Among crystals that contain tin, a crystal with the wanted band gap

Among 9 crystals that contain tin, we look for one whose band gap comes to 2.03 eV, with a tolerance of 0.03 eV. We compute the band gap candidate by candidate, using LDA in SIESTA. Each candidate comes with a known mean atomic mass, listed in the table below.

| candidate | mean atomic mass (u) |
|---|---|
| PtSnS4 (C2/m) | 73.67 |
| MgZn2CdSn2O8 (C2/m) | 45.21 |
| Al4SnC2 (R3m) | 35.81 |
| Si7Sn (I-42m) | 39.41 |
| GeSn4C3 (R3m) | 72.94 |
| Sn4SeS7 (R3m) | 64.85 |
| Cd4SnTe4Se (P4mm) | 115.77 |
| InAg5SnSb (Pmm2) | 111.83 |
| SnSiO4 (Pmma) | 35.13 |

The choice follows a trend from earlier results. In crystals that contain tin, the band gap is mostly smaller when the mean atomic mass is higher.

1. The search opens with Cd4SnTe4Se, which gives 0.00 eV.
2. This is below the target, so we pick a crystal with a lower mean atomic mass next: SnSiO4, with a mean atomic mass of 35.13 u. It gives 2.04 eV.

That is close enough to 2.03 eV, and the search ends with this crystal.